### Searching among crystals of space group Fmm2 for a chosen minimum direct gap

This search covers 11 crystals of space group Fmm2. The aim is a minimum direct gap of 4.9 eV, within 0.1 eV, calculated with PBEsol in Quantum ESPRESSO 7.5, one crystal after another. The mean atomic mass is already known for every candidate:

\begin{tabular}{lr}
\hline
candidate & mean atomic mass (u) \\
\hline
Na4Mg2SeS3 & 31.6 \\
Ba3Ti2O7 & 51.6 \\
Al2Ga2AsP3 & 45.2 \\
Cs2Ga2Br3Cl3 & 75.1 \\
In8AsP7 & 75.6 \\
Cs2Pb2Br5Cl & 111.5 \\
CsRbPt3S4 & 103.5 \\
Na3As2PBr2 & 51.2 \\
HfSi3O8 & 32.6 \\
Mg2Cd2Te3Se & 91.9 \\
Cs2SnI3Br3 & 111.7 \\
\hline
\end{tabular}

For crystals of space group Fmm2, earlier results link a higher mean atomic mass to a smaller minimum direct gap in most cases. That guides which candidate comes next. First candidate: Cs2SnI3Br3. Its minimum direct gap comes out at 0.3 eV. Since the value is too low, we try HfSi3O8, which has a lower mean atomic mass (32.6 u). Result: 4.9 eV. That settles it. This crystal is the one sought, found after two runs.